This search asks which strain along [010] under uniaxial stress gives Zr3Hf3N4O6 (Cm) a minimum direct gap of 3.43 eV, to within 0.01 eV. Each step is an r2SCAN calculation in GPAW. Only the settings 0, +1, +2 and +3 % are available for calculation.

The first run, at 0 %, gives 3.46 eV.

No setting lies past the first one, and that first run gives a value that is too high. The search therefore turns to the remaining side and tries +1 %, which produces 3.43 eV.

The value falls inside the tolerance around the target, which ends the search after two runs.